## Finding the strain along [0001] under uniaxial stress that gives Ta4NbC5 (R-3m) the wanted mean nearest-neighbour distance

For Ta4NbC5 (R-3m), the mean nearest-neighbour distance is to be brought to 2.2158 Å, within 0.0004 Å, by varying the strain along [0001] under uniaxial stress. Calculations with AM05 in SIESTA supply the values. The accessible settings are limited to -3, -2, -1 and 0 %.

At −1 %, the starting point, the result is 2.2125 Å.

So far the result is too low. It is known that stretching a crystal usually moves its atoms apart. The search therefore moves to 0 %, which gives 2.2156 Å. The target was 2.2158 Å. This result is within the tolerance, so no further run is needed.